# In search of the right biaxial strain in its plane: the mean nearest-neighbour distance of HfMoS4 (single layer)

At which biaxial strain in its plane does the mean nearest-neighbour distance of HfMoS4 (single layer) come to 2.4339 Å, within 0.0008 Å? I tried to answer this with PBEsol calculations in VASP. Only the following settings could be computed: 0, +0.75, +1.5 and +2.25 %.

My first run, at +2.25 %, gives 2.4497 Å. So far the value was too high. It is well established that stretching a crystal usually moves its atoms apart, so the next setting to try was +0.75 %, and it gave 2.4391 Å.

A straight line through the last two runs reaches the target at about +0.01 %. The nearest setting available is 0 %, and it gives 2.4342 Å. Since this is within the tolerance, there was no need for another run.

Laid out in one place, and in the order in which they were made, the runs look like this.

| strain (%) | mean nearest-neighbour distance (Å) |
|---|---|
| 2.25 | 2.4497 |
| 0.75 | 2.4391 |
| 0 | 2.4342 |